### Tuning the mean nearest-neighbour distance of CsPbCl3 (cubic perovskite) by strain along [110] under uniaxial stress

Question: at which strain along [110] under uniaxial stress does the mean nearest-neighbour distance of CsPbCl3 (cubic perovskite) reach 3.0348 Å, within 0.0007 Å? Answered by calculations with PBEsol in VASP. The admissible settings are 0, +1, +2 and +3 %, and no others.

First result, at 0 %, is 3.0443 Å. Since the first run already sat at an end of the range and came out too high, every remaining candidate lies on one side of it. Next: +2 %. Result: 3.0348 Å. That meets the target of 3.0348 Å within the tolerance, so no further run is needed.